HSE06 calculations in VASP, one candidate at a time, seek a band gap of 5.6 eV (within 0.2 eV) among 12 crystals that contain germanium. Before these calculations, each structure was relaxed with PBE. The mean atomic mass of each candidate is already known:

```
candidate	structure	mean atomic mass (u)
Mg2ZrGeO6	R3	30.85
GeSn2Te2Se	P3m1	107.37
GeSe2	I-42d	76.86
SiGe5	P3m1	65.21
Si5Ge6Sn	P3m1	57.91
HfSi3Ge2N8	Cm	37.15
Cs2CdFeGe6N6	Fm-3m	59.62
GeSn	wurtzite	95.67
SiGeO4	P6_3	27.45
ZnCdGeO4	Pmma	44.92
GeSn2Te3	P-3m1	115.47
HfSi2GeN4O2	P1	39.53
```

Earlier results for crystals that contain germanium show that a higher mean atomic mass mostly goes with a smaller band gap. This guides the choice among the candidates.

The search starts with SiGe5, whose band gap comes out as 0.8 eV. This is too low, so a crystal with a lower mean atomic mass comes next: SiGeO4, with 27.45 u. It gives 6.1 eV. The last two results, joined by a straight line, reach the target at a mean atomic mass of about 31.01 u. Of the remaining crystals, Mg2ZrGeO6 with 30.85 u is closest. It gives 5.5 eV. With the result inside the tolerance of the target, this crystal is the one sought. The search took three runs.